The question is which of 14 crystals of three elements has a Fermi velocity of 3.395 ×10⁵ m/s, to within 0.200 ×10⁵ m/s. To answer it, we calculate the Fermi velocity candidate by candidate, using PBE in GPAW 26.7.0.

Each candidate's volume per atom is known from earlier calculations, as shown in this table:

```
candidate          volume per atom (Å³)
LiGa2Ru (Heusler)                  14.0
Pd2TeSe (P-6m2)                    20.4
NiCu2Sn (Heusler)                  14.1
TaWSb2 (P-6m2)                     20.6
AgAuPb2 (Heusler)                  24.4
CdSnS2 (P4/mmm)                    22.7
AlCu2Ru (Heusler)                  13.1
SiSn2Pb (R3m)                      33.7
CoCu2Sn (P4/mmm)                   13.8
Fe2NiPt (P3m1)                     13.0
ZnCuO2 (P3m1)                      12.1
HgAsSe2 (R-3m)                     23.8
CoMoP2 (P-3m1)                     13.3
TaMnP2 (P-3m1)                     14.5
```

Earlier results for crystals of three elements show that those with a larger volume per atom mostly have a higher Fermi velocity. We use this to guide our choice.

1. We start with Fe2NiPt. Its Fermi velocity comes out as 2.912 ×10⁵ m/s.
2. That is too low, so next we try a crystal with a larger volume per atom: TaMnP2, whose volume per atom is 14.5 Å³. It gives 3.333 ×10⁵ m/s.

This crystal meets the target of 3.395 ×10⁵ m/s, so no more candidates need to be checked. In total the search took two runs.